### Finding the biaxial strain in the (001) plane at which ZrHfTi2S8 (Pm) reaches a target band gap

I looked for the biaxial strain in the (001) plane that brings the band gap of ZrHfTi2S8 (Pm) to 0.315 eV, within 0.007 eV, using PBEsol in SIESTA and trying one setting after another. Runs are possible only at -3.6, -2.4, -1.2 and 0 %, so that is the set of settings to choose from.

I started at 0 % and got 0.422 eV. Because the run at the end of the range already gave too high a value, the remaining candidates all lay on one side of it. Of those, -2.4 % was next, and it gave 0.316 eV. This run, at -2.4 %, gave 0.316 eV, which is close enough to 0.315 eV, and so two runs were enough.